We look among 13 crystals of two elements for one with a density of 4.471 g/cm³, within 0.700 g/cm³. The density is calculated for one candidate at a time, with PET-OMAD-S in UPET 0.3.1. The mean atomic mass is known for every candidate. It is listed below.

```
candidate,structure,mean atomic mass (u)
NbAu2,P6/mmm,162.28
Ga3Rh,Cu3Au type,78.02
GaP,R-3m,50.35
Au3Pt5,I4/mmm,195.79
Mg3Cd,P6_3/mmc,46.33
AuPt,Imma,196.03
Cu2Sb,P4/nmm,82.95
LuS,wurtzite,103.52
Nb3Sn,P6_3/mmc,99.36
TaW2,I4/mmm,182.88
Si3Ge11,Cm,63.08
Si15C,Amm2,27.08
Mo2N,R-3m,68.64
```

This trend holds for crystals of two elements in earlier results: a higher mean atomic mass mostly means a higher density. It guides the next choice.

First, AuPt: the density is 20.491 g/cm³. This is too high, so a crystal with a lower mean atomic mass is next: Mg3Cd, with 46.33 u. It gives 3.638 g/cm³. A straight line through the last two results puts the target at a mean atomic mass of about 53.73 u. Of the remaining candidates, GaP comes nearest, at 50.35 u. It gives 4.157 g/cm³. It meets the target within the tolerance. The search ends after three runs.